**Locating the share of Ca replaced by Sr at which Ca3SbN (Pm-3m) attains a given longitudinal speed of sound**

This section reports on a search for the share of Ca replaced by Sr at which Ca3SbN (Pm-3m) attains a longitudinal speed of sound of 5.8 km/s, with a tolerance of 0.1 km/s. All runs use PET-OMAD-S in UPET. Calculations can be carried out only at the following settings: 0, 33.3, 66.7 and 100 %.

The initial run was made at 33.3 % and produced 5.3 km/s.

As the value is too low and the direction of the dependence is not yet known, a second run followed at 66.7 %, with the result 4.9 km/s.

The last step went in the wrong direction, so the next run was made on the other side, at 0 %. It gave 5.9 km/s.

The result is within the tolerance, so no further runs are required.